At which biaxial strain in the (11-20) plane does the mean nearest-neighbour distance of WSi2 (P6_222) come to 2.5756 Å, within 0.0040 Å? This is answered with calculations using PET-MAD-S 1.6 in UPET. At settings other than -2, -1, 0, +1 and +2 %, no runs could be done.

Starting at 0 % gives a value of 2.5593 Å. Up to this point the value was too low. It is known that stretching a crystal usually moves its atoms apart, so the search moved to +2 % and obtained 2.5938 Å.

The last two runs give a linear estimate of about +0.9 %. The nearest setting to this is +1 %, where the result is 2.5764 Å. The target is reached at +1 %, where the value is 2.5764 Å. The search took three runs.